This search looks for the biaxial strain in the (0001) plane at which the strain normal to the plane of Si7GeSn2 (R3m) hits −1.136 % to within 0.200 %, using PBEsol as implemented in VASP. The setup allows runs at -3, -1.5, +1.5 and +3 % and at nothing in between.

Starting point: −1.5 %, which gives 0.762 %. The value so far is too high. Since a crystal that is stretched in a plane usually gets thinner across it, the next setting to try is +3 %, which gives −1.261 %. The result lies within the tolerance, and we stop the search at this point.